The maximum zone-centre phonon frequency without LO shift of ZnGeO3 (R-3) is to be brought to 648.26 cm⁻¹, within 3.00 cm⁻¹. The required biaxial strain in the (0001) plane is found by runs with PBEsol, done in the unnamed code. No settings other than -2.4, -1.2, 0, +1.2 and +2.4 % can be used for the runs.

The search is started at 0 %. The result is 675.96 cm⁻¹.

This is too high. From one run, the direction is not known. So a second run is made at +1.2 %. It gives 662.52 cm⁻¹.

The target is placed at about +2.5 % by a straight line through the last two runs. The run at +2.4 %, the nearest setting, gives 649.39 cm⁻¹.

This is within the tolerance, and the search ends.

All runs described above are listed below in the order in which they were made.

```
strain (%)	max. phonon at Γ, no LO shift (cm⁻¹)
0	675.96
1.2	662.52
2.4	649.39
```